The question here is at which biaxial strain in the (001) plane the minimum direct gap of K2Te (antifluorite) comes within 0.01 eV of 2.00 eV. I answered it with LDA calculations in FLEUR. The structures used here were relaxed beforehand with PBEsol. Only the settings -2, -1, 0, +1 and +2 % are open to calculation here.

At 0 %, the first run gives 2.09 eV. Too high, but from one run alone I could not tell which way to move. A second run at +1 % gives 2.05 eV. Taking the last two runs and joining them by a straight line gives about +2.2 % for the target. Running +2 %, the closest available, gives 2.00 eV. That result lies close enough to the target of 2.00 eV, and the search stops after three runs.